We search 11 crystals that contain tin for a density of 5.9 g/cm³ within 0.3 g/cm³. The density of each candidate is calculated separately with PBE in VASP 6.6.1. For all candidates, the mean atomic mass is known in advance, as listed below.

| candidate | structure | mean atomic mass (u) |
|---|---|---|
| La4Mn2FeCoSn4 | I-42m | 104.6 |
| Sr2In2SnPb | P3m1 | 121.8 |
| La2Al2Au6SiSn | C2/m | 138.4 |
| Ca8ZnSnO10 | R-3m | 33.2 |
| GeSn5N8 | I-4 | 55.6 |
| ZrSnPb2O6 | P4/mmm | 72.0 |
| SiSn | Pm | 73.4 |
| Lu3In2Pt3Sn | Amm2 | 162.1 |
| ScSnSe2I | I-4m2 | 89.7 |
| TiZnSn | P6_3/mmc | 77.3 |
| SiGe3Sn4 | P3m1 | 90.1 |

The choice of candidates is guided by earlier results for crystals that contain tin. In these, the density is mostly higher when the mean atomic mass is higher.

1. For ScSnSe2I, the first candidate, the density is 4.4 g/cm³.
2. Too low a result calls for a higher mean atomic mass. The candidate Sr2In2SnPb, at 121.8 u, gives 6.0 g/cm³.

This crystal meets the target within the tolerance. The search is complete.